Which of the crystals of space group P-3m1 that contain platinum has the density of states near the Fermi level we want?

Among 15 crystals of space group P-3m1 that contain platinum, the aim is one with a density of states near the Fermi level of 1.72 states/eV per atom, give or take 0.05 states/eV per atom. The density of states near the Fermi level is calculated with r2SCAN in VASP 6.6.1 for one candidate after another. The structures themselves come from an earlier relaxation with PBEsol.

For every candidate, the mean atomic mass is known in advance, as follows.

```
candidate  mean atomic mass (u)
PdPt2Sn6                  134.3
PtRu5                     116.7
Fe3Co2Pt                   80.1
Fe5Pt                      79.1
Cu5Pt                      85.5
Al6Cu2Pt                   53.8
Ni2Pt3                    140.5
CuPtSn2                   124.0
PdPtTe2                   139.2
NiPt                      126.9
Ag5Pt                     122.4
Co2PtSi6                   53.5
Ni5Pt                      81.4
PtRu2                     132.4
PtIr                      193.7
```

Previous results offer a hint for crystals of space group P-3m1 that contain platinum: where the mean atomic mass is higher, the density of states near the Fermi level is mostly higher too.

1. The search starts with Fe5Pt, which gives 0.63 states/eV per atom.
2. Since the value is below the target, Ni2Pt3 follows, its mean atomic mass of 140.5 u being higher. It returns 1.74 states/eV per atom.

This crystal fits, and the search ends here.